Target minimum direct gap for MgCdTe2 (P3m1): search over thickness of a film with (11-20) faces

The aim is to find the thickness of a film with (11-20) faces at which the minimum direct gap of MgCdTe2 (P3m1) reaches 2.6 eV, within 0.1 eV. This is determined by calculations with PBEsol in the unnamed plane-wave code. Calculations are available only at the following settings: 4.6, 6.9, 9.1 and 11.4 Å.

At 6.9 Å, the first run yields 2.2 eV.

Too low so far. The direction cannot be inferred from a single run, so the next run is at 11.4 Å, with a result of 1.9 eV.

Moving in the opposite direction, the next run at 4.6 Å gives 2.6 eV, as the previous step led away from the target.

This meets the target within the tolerance. In total, three runs were needed.